Target ionisation energy 7.5 eV, tolerance 0.1 eV, among 13 films with (110) faces that contain sulfur. Calculations one candidate at a time, PBE0@PBE in GPAW 26.7.0. All structures had been relaxed with PBE prior to the calculations.

Band gap of each candidate, from earlier calculations:

| candidate | crystal structure | film | band gap (eV) |
|---|---|---|---|
| Pb6Te2SeS3(110) | P2/m | 11.5 Å | 1.686 |
| Pb5TeS4(110) | C2/m | 8.2 Å | 2.413 |
| Pb2SeS(110) | P4/mmm | 9.2 Å | 1.935 |
| Mg2SO(110) | P4/mmm | 19.4 Å | 5.100 |
| SnS2(110) | I-42d | 10.8 Å | 3.282 |
| LiPS3(110) | C2/m | 11.3 Å | 3.983 |
| CdS(110) | zinc blende | 6.3 Å | 3.332 |
| HfSnS4(110) | I4_1/a | 6.6 Å | 1.483 |
| Zn3SO2(110) | Cmc2_1 | 5.2 Å | 4.099 |
| AgPS3(110) | C2/m | 22.6 Å | 3.303 |
| SnS(110) | Pnma | 5.7 Å | 2.125 |
| SrS(110) | rock salt | 10.7 Å | 3.644 |
| AgGaS2(110) | I-42d | 8.2 Å | 3.412 |

Earlier results for films with (110) faces that contain sulfur show that a larger band gap mostly goes with a higher ionisation energy. This guides the choice of the next candidate. First candidate: Pb2SeS(110), with an ionisation energy of 5.1 eV. Since the value is below the target, Zn3SO2(110) follows, with its larger band gap of 4.099 eV. It gives 7.8 eV. A straight line through the last two results puts the target at a band gap of about 3.859 eV. Nearest among those left: LiPS3(110) (3.983 eV), giving 7.5 eV. This crystal is the one sought. Search complete.